## Finding a crystal with a wanted minimum direct gap among crystals that contain aluminium

Using PBE in FLEUR MaX-R8.1, I calculated the minimum direct gap for one candidate at a time, to find which of 8 crystals that contain aluminium reaches 0.562 eV within 0.100 eV.

The known values of mean atomic mass for the candidates are these:

```
candidate  structure  mean atomic mass (u)
Sc2AlN3       I4/mmm                 26.49
Al2AsP         P-4m2                 39.96
Al4Sb3As        P3m1                 68.52
Al2BN3          Immm                 17.80
AlInAs2          R3m                 72.91
ScAlN2           R3m                 24.99
GaAlN2        Pmn2_1                 31.18
ScAlGa2O6         Cm                 30.74
```

In earlier results for crystals that contain aluminium, the mean atomic masses and minimum direct gaps mostly move in opposite directions, a higher mean atomic mass going with a smaller minimum direct gap. I used this when choosing among the candidates. The first calculation, for Al2BN3, gave 3.451 eV. That is too high, so I took a crystal with a higher mean atomic mass next: Al4Sb3As, with a mean atomic mass of 68.52 u. It gave 0.236 eV. As the value was too low, I moved to Al2AsP, whose mean atomic mass of 39.96 u is lower. It gave 1.495 eV. I regret that the search ended without finding a crystal that meets the requirement. By the rule that guided it and by the results obtained, the mean atomic mass of the wanted crystal should fall between 39.96 u and 68.52 u. No untried candidate lies in that interval. Of all the crystals computed, Al4Sb3As came closest, with 0.236 eV.